A prescribed band gap for Li2TaNbS6 (R3) and the biaxial strain in the (0001) plane required to reach it

It is asked at which biaxial strain in the (0001) plane the band gap of Li2TaNbS6 (R3) reaches 1.816 eV, within 0.009 eV. The question is answered by calculations with HSE06@PBE in GPAW. The structures used here had previously been relaxed with PBE. The settings open to calculation are restricted to -2, -1, 0, +1 and +2 %.

A value of 1.772 eV results from the first run, at 0 %. Because the value is too low and the direction of the required change is not yet known, a second calculation is performed at −1 %. The result is 1.726 eV.

If the last two runs are joined by a straight line, the target is reached at about +1.0 %. The nearest setting that can be used is +1 %, where the value is 1.815 eV. This is within the tolerance, and the search ends.